Finding a crystal with a given shear modulus among crystals of space group Pm

Among 8 crystals of space group Pm, we looked for a shear modulus of 22.55 GPa, within 1.00 GPa. The shear modulus was computed with PET-MAD-S 1.6+D3(BJ) in UPET for one candidate at a time.

Earlier calculations give the mean nearest-neighbour distance of every candidate. These values are listed below.

```
candidate      mean nearest-neighbour distance (Å)
Al4AsP3                                       2.37
Mg3Cd5Te8                                     2.79
BiSb3Te6                                      3.01
Bi2Sb2Te2SeS3                                 2.79
Ga4AsP3                                       2.36
ZrHf3Se3S5                                    2.57
In4AsP3                                       2.55
ZnHg3SeS3                                     2.45
```

The choice of candidates followed a trend from earlier results for crystals of space group Pm. In these, the shear modulus mostly falls as the mean nearest-neighbour distance rises. For Ga4AsP3, the first candidate, the shear modulus is 48.03 GPa. To lower the result, we chose Mg3Cd5Te8, whose mean nearest-neighbour distance is larger (2.79 Å). This gives 11.90 GPa. To raise the result, we chose ZrHf3Se3S5, whose mean nearest-neighbour distance is smaller (2.57 Å). This gives 23.08 GPa. This crystal meets the target of 22.55 GPa, and the search ends.